At what strain along [11-20] under uniaxial stress does the uniaxial stress of W3MoTe8 (P-6m2) come to 2.770 GPa, within 0.300 GPa? To answer this, we carried out rev-vdW-DF2 calculations with VASP. The setting can take only the values -2.4, -1.2, +1.2 and +2.4 %, and no other values were available for the calculations.

Starting at -2.4 %, we obtain -3.342 GPa. Our value is too low. We know that more stretching needs more tensile stress, so the next setting to try is -1.2 %, and it yields -1.583 GPa. The last step went in the right direction but not far enough, so the next run goes further, to +1.2 %. It gives 1.411 GPa. The linear estimate based on the last two runs is about +2.3 %. At +2.4 %, the nearest setting available, the result is 2.665 GPa. This is within the tolerance, so the search is complete.